## Search over pressure for a target lattice parameter a of La2NiSiS6 (P4/mmm)

The aim was to find the pressure at which the lattice parameter a of La2NiSiS6 (P4/mmm) reached 4.45 Å, within 0.01 Å. This was determined by calculations with PET-OMat-S in UPET. Runs were possible only at the following settings: 0, 5, 10 and 15 GPa.

The initial setting was 0 GPa, for which 4.59 Å was obtained.

The current value was too high, and because pressure usually shortens the lattice parameters, the search turned to the side this implied. At 10 GPa the result was 4.45 Å.

This value satisfied the tolerance set for the target, and the search finished after two runs in total.